We wanted to find the pressure at which the volume per atom of FeCo3Ge (Cmcm) came to 11.24 Å³, within 0.02 Å³, and answered this with r2SCAN calculations in the unnamed code. Runs could be carried out only at 0, 2, 4 and 6 GPa, so the search was restricted to these settings.

At 0 GPa, the first calculation gave 11.46 Å³. Given a value that was too high, and given that pressure lowers the volume per atom, the search moved to 2 GPa. The calculation returned 11.34 Å³. According to a straight line through the two latest points, the target lay near 3.7 GPa. A run at 4 GPa, as close to this as possible, gave 11.23 Å³. This was within the tolerance of the target, and the search ended after three runs.